Here's the question: at which strain along [11-20] under uniaxial stress does the density of ZnTe (wurtzite) reach 5.707 g/cm³, to within 0.005 g/cm³? We answer it with PBEsol calculations in VASP. Here the choice is fixed in advance: a run is possible at -2, -1, 0, +1 and +2 % and at no other setting.

The first run, at 0 %, gives 5.732 g/cm³.

With the value too high, and given that stretching a crystal usually lowers its density, the next setting to try is +1 %. It gives 5.707 g/cm³. That is within the tolerance, so we stop.